The target is a bulk modulus of 177.1 GPa within 5.0 GPa. Candidates are 11 crystals that contain aluminium, calculated successively with PET-OMat-S in UPET. From earlier calculations, the candidates have the following volumes per atom:

| candidate | volume per atom (Å³) |
|---|---|
| Al4NiRu3 (Im-3m) | 13.2 |
| AlMo2 (I4/mmm) | 15.6 |
| Al4TeS3 (Pm-3m) | 19.8 |
| Sc2Al2InN5 (C2/c) | 10.7 |
| Y2AlCo2As (P4mm) | 18.6 |
| BaSrTaAlO6 (F-43m) | 12.6 |
| Al4AsP2N (R3m) | 18.7 |
| Al2GaInSb4 (I-42m) | 31.6 |
| Li2Al4NiPt (R-3m) | 13.4 |
| TaNbAl2O8 (Cm) | 12.2 |
| Al3Co8Si5 (P1) | 11.3 |

Among crystals that contain aluminium, a larger volume per atom has mostly gone with a lower bulk modulus in earlier results, and this guides the search. The calculation begins with Sc2Al2InN5 and yields 203.2 GPa. Too high. A larger volume per atom is needed, so Li2Al4NiPt (volume per atom 13.4 Å³) is calculated, giving 112.3 GPa. Joining the last two results by a straight line gives a volume per atom of about 11.5 Å³ for the target. Al3Co8Si5, with 11.3 Å³, is nearest and gives 193.8 GPa. A straight line through the last two results puts the target at a volume per atom of about 11.7 Å³. Of the remaining candidates, TaNbAl2O8 (12.2 Å³) comes nearest and gives 177.0 GPa. With this result, the crystal matching 177.1 GPa is found.